This section finds the biaxial strain in the (0001) plane at which AlN (wurtzite) has a minimum direct gap of 4.266 eV, within 0.030 eV. The runs use PBEsol in Quantum ESPRESSO 7.5. Runs are available only at -1, 0, +1 and +2 %.

The first run, at 0 %, gives 4.076 eV. This is below the target. A second run, at +2 %, is needed to find the direction. It gives 3.674 eV. A straight line through the last two points crosses the target at about -0.9 %. The run at -1 %, the nearest setting, gives 4.279 eV. This meets the target of 4.266 eV within the tolerance. The search is complete.